This section looks for the share of Si replaced by C that gives Si (C2/m) a lattice parameter c of 5.08 Å, within 0.10 Å. All runs use Tersoff in LAMMPS 22 Jul 2025. Calculations are available only at 0, 12.5, 50, 75 and 100 %.

The search starts at 12.5 %. The result is 6.03 Å.

This is above the target. A second point is needed to see the trend. At 50 % the value is 5.09 Å. This is within the tolerance. The search ends here.